### Selecting from crystals that contain zinc by bulk modulus

This search goes through 13 crystals that contain zinc, calculating the bulk modulus of each in turn with PBEsol in the unnamed code, until one reaches 51.8 GPa within 6.0 GPa. Earlier calculations give the volume per atom of each candidate:

```
candidate,volume per atom (Å³)
ZnCd3HgTe5 (Cm),32.86
ZnSiO3 (Imm2),8.74
ZnSe (wurtzite),22.36
ZnGaCuIr (I-4m2),13.14
Zn4BeTe2Se3 (Imm2),23.33
Ba3ZnO (Pm-3m),30.96
ZnSnSe2 (R-3m),22.11
Th3LaZn2 (Fmm2),25.91
ScZn2Al2InO8 (C2/m),10.83
ZnAg2SnSe3S (Cm),24.71
Zn4TeSe2S (Pm),22.82
ZnNiPd2 (P4/mmm),13.08
Zn2SiGeSb4 (I-4),27.55
```

The choice is guided by earlier results for crystals that contain zinc: where the volume per atom is larger, the bulk modulus is mostly lower.

1. First up: ZnSnSe2, with a bulk modulus of 66.2 GPa.
2. That is too high, so a crystal with a larger volume per atom is next: Zn4BeTe2Se3, whose volume per atom is 23.33 Å³. It gives 60.7 GPa.
3. Since the result exceeds the target, ZnAg2SnSe3S follows, with a larger volume per atom of 24.71 Å³, and yields 58.3 GPa.
4. With the value too high, Th3LaZn2 is tried next for its larger volume per atom of 25.91 Å³. Result: 67.0 GPa.
5. Contrary to the rule of thumb, Th3LaZn2 takes the result away from the target, showing that volume per atom is not the whole story. Searching continues. With the value too high, Zn2SiGeSb4 is tried next for its larger volume per atom of 27.55 Å³. Result: 54.5 GPa.

This is the crystal that was looked for. It meets 51.8 GPa, and the search needed five runs.